Crystals that contain tellurium screened for a prescribed longitudinal speed of sound

This section describes a search among 12 crystals that contain tellurium for a longitudinal speed of sound of 4.0 km/s, with a tolerance of 0.1 km/s. Calculations are performed with PBEsol in VASP 6.6.1, one candidate at a time. For each candidate, the mean nearest-neighbour distance obtained in earlier calculations is shown below.

| candidate | structure | mean nearest-neighbour distance (Å) |
|---|---|---|
| MgZnBeTe3 | P3m1 | 2.557 |
| CdTeO4 | Pmn2_1 | 1.904 |
| KLiTe | P4/nmm | 3.058 |
| Cd3TeSeS | Imm2 | 2.625 |
| ZnTe | P6_422 | 2.664 |
| PdPtTe4 | P-3m1 | 2.695 |
| Zn2TeSe | Pmn2_1 | 2.487 |
| TlCuTe2 | I-42d | 2.634 |
| Pb4TeSe2S | C2/m | 3.031 |
| Mg2TeS | Cm | 2.531 |
| ZnCd3Te2S2 | Cmm2 | 2.508 |
| Zn2Cd4Te5Se | Pmm2 | 2.687 |

In earlier results for crystals that contain tellurium, the longitudinal speed of sound is mostly lower when the mean nearest-neighbour distance is larger. The selection of candidates is based on this.

The search starts with PdPtTe4, which gives 3.5 km/s. A smaller mean nearest-neighbour distance is sought in the next candidate because the last result lies below the target. This leads to Zn2TeSe, with 2.487 Å, which gives 4.0 km/s. With this result inside the tolerance, the crystal is identified as the one sought, after two runs.